Which of 10 crystals that contain tungsten has a band gap of 2.2 eV, within 0.1 eV? Candidates are calculated one by one with HSE03 in VASP. The crystal structures were relaxed beforehand with PBE. For all candidates, the mean atomic mass is available beforehand:

| candidate | structure | mean atomic mass (u) |
|---|---|---|
| Nb7WCN5 | Amm2 | 65 |
| Na2TiWO6 | R3 | 37 |
| KCuWN2 | P-4m2 | 63 |
| Co2WMoO8 | P2 | 44 |
| HfWO5 | Pmm2 | 63 |
| WO3 | P4/nmm | 58 |
| CdW6SnSe6 | P-6 | 129 |
| WSi2 | P6_422 | 80 |
| WO2 | rutile | 72 |
| WO2 | P4_2/mnm | 72 |

For crystals that contain tungsten, a higher mean atomic mass has mostly come with a smaller band gap in earlier results, and the choice uses this. A first run on WO2 (P4_2/mnm) returns a band gap of 0.0 eV. Too low. A crystal with a lower mean atomic mass comes next: Na2TiWO6, at 37 u. It gives 3.3 eV. Linear estimate from the last two results: a mean atomic mass near 49 u. Of the remaining candidates, Co2WMoO8, at 44 u, comes nearest. Result: 2.3 eV. Co2WMoO8 meets the target with 2.3 eV, after three runs.